**Finding the biaxial strain in the (110) plane that gives Cs2SiCl2F4 (I4/mmm) a chosen volume per atom**

For Cs2SiCl2F4 (I4/mmm), we look for the biaxial strain in the (110) plane that gives a volume per atom of 22.62 Å³, to within 0.03 Å³. Each run is a PET-MAD-S 1.6 calculation in UPET 0.3.1. We can carry out runs at -1, -0.5, 0, +0.5 and +1 % and at no other settings.

The search opens with a run at 0 %, which gives 22.76 Å³. So far the value is too high. Physics gives a clear hint here: stretching a crystal usually gives it more volume. Following that hint, we move to -0.5 % and obtain 22.61 Å³.

This is within the tolerance, and the search ends here after two runs. An exact value of 22.62 Å³ would lie, by interpolation, at about -0.467 %.